**Exercise: adjusting the share of Zr replaced by Sn to set the band gap of Zr3GeO8 (I-42m)**

Using GPAW with PBE, we search for the share of Zr replaced by Sn at which the band gap of Zr3GeO8 (I-42m) equals 0.617 eV within 0.200 eV. The set of available settings is limited to 0, 33.3, 66.7 and 100 %.

A first run at 0 % yields 4.030 eV. At the extreme setting the value is too high. With no setting further out to try, the search has to continue on the opposite side, and 66.7 % is the next candidate. Its result is 1.902 eV. The direction was right but the step too short, so we continue to 100 %, which gives 0.730 eV. The target of 0.617 eV is met within the tolerance, and the search ends here.